Crystals that contain selenium screened for effective electron mass

Target: an effective electron mass of 0.20 mₑ, within 0.01 mₑ. Candidates: 10 crystals that contain selenium. Method: vdW-DF-cx in SIESTA 5.4.2, one candidate per run. Structures were taken from a prior relaxation with PBEsol. Values of minimum direct gap for each candidate, from earlier calculations, are listed below.

```
candidate   structure  minimum direct gap (eV)
Zn8Se3S5         P3m1                     1.80
Al2Se3             Cc                     1.99
CdPbSeS           R3m                     0.99
Zn3Cd5Se7S        R3m                     0.76
Al2GaInSe6         Cm                     0.75
Cd8Se3S5         P3m1                     0.83
Mg8Se3S5         P3m1                     2.85
MgZnSe2        P6_3mc                     1.87
Na2Zn2SeC        P4mm                     0.76
Zn3Te2Se         P3m1                     0.85
```

Earlier results show that effective electron masses of crystals that contain selenium mostly rise with their minimum direct gaps. The choice of candidates follows this. First run: MgZnSe2, with an effective electron mass of 0.13 mₑ. Since the value is below the target, Mg8Se3S5 is chosen next for its larger minimum direct gap of 2.85 eV. It yields 0.23 mₑ. Since the value is above the target, Al2Se3 is chosen next for its smaller minimum direct gap of 1.99 eV. It yields 0.20 mₑ. The crystal therefore matches the target, and no further candidates are needed.